The aim here is to find the thickness of a film with (11-20) faces at which CoPtSeO (R3m) attains a surface energy of 0.16 J/m², to within 0.01 J/m². The answer comes from calculations with SevenNet-l3i5, run in SevenNet. Calculations are available only at the following settings: 4.7, 6.3, 7.9 and 9.4 Å.

At 9.4 Å, the starting point, the calculation returns 0.06 J/m². Since the first run already used an extreme setting and its result came out too low, there was no choice about the direction of the next step. That step was 6.3 Å, with a result of 0.30 J/m². The results at 6.3 Å and 9.4 Å bracket the target. A run at 7.9 Å, which lies between them, yields 0.17 J/m². This meets the target within the tolerance, and three runs were needed in all.

For reference, all of the runs discussed so far are collected in the following table, in the sequence in which they were made.

| thickness (Å) | surface energy (J/m²) |
|---|---|
| 9.4 | 0.06 |
| 6.3 | 0.30 |
| 7.9 | 0.17 |